The goal is a crystal with an effective hole mass of 0.35 mₑ, within 0.08 mₑ. The candidates are 11 crystals that contain tin. We compute them one after another with PBEsol in VASP. Previous calculations provide the minimum direct gap for all candidates. The table below collects them.

\begin{tabular}{lrr}
\hline
candidate & structure & minimum direct gap (eV) \\
\hline
CdSnPbS3 & P3m1 & 0.36 \\
ZrSnO3 & R3m & 2.67 \\
SiGe5Sn3C9 & P31m & 1.81 \\
HfSnPb2O6 & R3m & 2.97 \\
HfSn3O8 & P2 & 2.31 \\
Ba2SnO4 & Pnma & 2.83 \\
Cs2Sn2Br3Cl3 & Pmm2 & 0.39 \\
SnC7 & P-43m & 1.37 \\
Si2GeSnO8 & P-4m2 & 3.38 \\
HfSiSn2O8 & Cmm2 & 1.98 \\
SiGe2SnO8 & Pm & 1.71 \\
\hline
\end{tabular}

Earlier results for crystals that contain tin show that a larger minimum direct gap mostly goes with a larger effective hole mass. This trend guides the choice of candidates.

We start with Ba2SnO4, which gives 1.29 mₑ. This exceeds the target. The next candidate has a smaller minimum direct gap. We choose SiGe5Sn3C9, with 1.81 eV, which yields 0.37 mₑ. This crystal is therefore the one sought, and the search ends.